What pressure brings HfPdSi (Pnma) to the wanted minimum optical phonon frequency

Problem: find the pressure for which the minimum optical phonon frequency of HfPdSi (Pnma) is 107.4 cm⁻¹, within 0.8 cm⁻¹. Method: calculations with PBE, carried out in the unnamed plane-wave code. Keep in mind that the crystal can be computed at 0, 5, 10 and 15 GPa only.

The first run, at 5 GPa, gives 97.8 cm⁻¹.

The first result falls short of the target. A second point is needed to see the direction, so we calculate at 10 GPa and get 102.9 cm⁻¹.

A straight line through the last two runs reaches the target at about 14.4 GPa. The nearest available setting is 15 GPa, which gives 107.4 cm⁻¹.

This meets the target of 107.4 cm⁻¹ within the tolerance, and the search ends.

The runs described so far are summarised in the following table, in the order they were made.

| pressure (GPa) | min. optical phonon at Γ (cm⁻¹) |
|---|---|
| 5 | 97.8 |
| 10 | 102.9 |
| 15 | 107.4 |